The question addressed here is at which share of Pt replaced by Ir the lattice parameter a of Pt5SiSb (P4/mmm) comes to 3.9980 Å, allowing a deviation of 0.0008 Å. Calculations with PET-OMat-S, run in UPET, are used to answer it. Because runs are possible only at 0, 5, 10 and 20 %, any setting outside this list lies beyond what the data set can address.

A first calculation at 20 % returns 4.0025 Å. The search began at one end of the settings, where the result turned out too high. Only one direction was left open after that, and the following run, at 10 %, gave 3.9975 Å. That result lies close enough to the target of 3.9980 Å, and no further runs were needed.